For Se (P3_221), we look for the pressure that gives a volume per atom of 21.3 Å³ within 0.1 Å³. Each run is a calculation with PBE+D3(BJ) in ABINIT 10.8.3. Runs are available at 0, 1.5, 3, 4.5 and 6 GPa and at no other settings.

We begin at 0 GPa and obtain 24.3 Å³. The value obtained so far is too high. Since pressure lowers the volume per atom, the next run uses 3 GPa, which gives 22.2 Å³. The last two runs suggest, by a linear estimate, a setting of about 4.3 GPa. The closest one available is 4.5 GPa, and it yields 21.6 Å³. Since the previous step did not go far enough, the search continues at 6 GPa, with the result 21.1 Å³. No available setting meets the tolerance. The target of 21.3 Å³ falls between the results for the neighbouring settings 4.5 GPa and 6 GPa, and the closest result is that of 6 GPa, namely 21.1 Å³. Linear interpolation between the two places the target at about 5.4 GPa.